Find, with LDA in VASP, the share of Hg replaced by Mg that gives HgTe (zinc blende) a volume per atom of 32.5 Å³ within 0.1 Å³. The available settings are 0, 25, 50, 75 and 100 %, and no others.

The first run, at 25 %, gives 33.3 Å³. Too high, so a probe at 50 % follows and gives 33.0 Å³. Drawing a straight line through the last two results gives roughly 92 %. The closest setting, 100 %, yields 32.5 Å³. The target of 32.5 Å³ is met within the tolerance, and the search stops here.

Here are the runs in the order they were carried out.

| share replaced (%) | volume per atom (Å³) |
|---|---|
| 25 | 33.3 |
| 50 | 33.0 |
| 100 | 32.5 |